**Screening crystals that contain yttrium for a target maximum zone-centre phonon frequency without LO shift**

To find a crystal among 12 crystals that contain yttrium with a maximum zone-centre phonon frequency without LO shift of 511.6 cm⁻¹, within 10.0 cm⁻¹, the candidates were calculated one by one with PBEsol, using VASP 6.6.1.

For each candidate, the volume per atom from earlier calculations is collected in the table below.

```
candidate,volume per atom (Å³)
Y4O (Pm-3m),23.187
YScIn2N4 (P3m1),15.526
YAl2GaN4 (Cm),12.428
KYO2 (R-3m),15.743
YAuO2 (P6_3/mmc),16.165
YbYAl2O6 (P-3m1),11.431
YScN2 (R-3m),12.724
YSc2AlN4 (I4/mmm),11.442
YGaN2 (R3m),14.588
YMg2SbC (P4/mmm),19.181
Y2ScAlN4 (P4mm),12.387
YSc2GaN4 (C2/m),11.645
```

In selecting candidates, I relied on the trend found earlier for crystals that contain yttrium: those with a larger volume per atom mostly showed a lower maximum zone-centre phonon frequency without LO shift.

First, Y2ScAlN4 was calculated, with a result of 786.1 cm⁻¹. As the result lay above the target, YMg2SbC was taken next for its larger volume per atom of 19.181 Å³, and it gave 516.7 cm⁻¹. The search therefore ended with this crystal, which came within the tolerance of the target.